For Se (P3_221), we look for the share of Se replaced by Te that gives a lattice parameter a of 4.0819 Å within 0.0010 Å. The lattice parameter a is calculated with PBE+D3(BJ), using VASP 6.6.1. Only the following settings can be used in a run: 0, 1.85, 3.7 and 5.56 %.

At 1.85 %, the first run gives 4.0769 Å. The result is too low, and one point does not give a direction. A second run at 3.7 % gives 4.0813 Å. This result is within the tolerance, and the search ends after two runs.